Among 12 crystals of space group C2, a crystal is sought whose effective electron mass equals 0.276 mₑ, within 0.020 mₑ. Each candidate is calculated in turn with PBEsol in GPAW. Each candidate's band gap, from earlier calculations, appears in the table below.

| candidate | band gap (eV) |
|---|---|
| Al2Cu2SeS3 | 1.5 |
| Li6HS2Cl | 3.1 |
| Li6HS2Br | 3.1 |
| GeSn3F8 | 3.2 |
| Si2Ge3SnN8 | 1.9 |
| Al3InHg2Se8 | 1.3 |
| Si2SeS3 | 2.6 |
| MgGe2SnO7 | 2.6 |
| CaMgZn2Sn2Se8 | 1.3 |
| K2Hg3Si2S8 | 1.6 |
| Li6HS2I | 2.9 |
| KCrAs2S7 | 0.4 |

Guided by earlier results for crystals of space group C2, in which a larger band gap mostly came with a larger effective electron mass, the search picks its candidates accordingly.

Calculation begins with Al2Cu2SeS3, which gives 0.191 mₑ. Too low a result leads to Si2Ge3SnN8, a candidate with a larger band gap (1.9 eV). The calculation gives 0.271 mₑ. This crystal is therefore the one sought, and the search ends.